Tuning the volume per atom of Zn2Si (antifluorite) by biaxial strain in the (001) plane

Zn2Si (antifluorite): which biaxial strain in the (001) plane gives a volume per atom of 16.742 Å³, to within 0.030 Å³? Calculations with PET-MAD-S 1.6 in UPET 0.3.1 should answer this. Calculations are limited to the settings -2, -1, 0, +1 and +2 %.

Run 1, at 0 %, gives 16.883 Å³.

The result is too high, and stretching a crystal usually gives it more volume. Moved to -2 % accordingly, which gives 16.619 Å³.

A straight line through the last two runs reaches the target at about -1.1 %. Nearest available setting is -1 %, which gives 16.756 Å³.

That meets the target of 16.742 Å³ within tolerance. No further runs needed.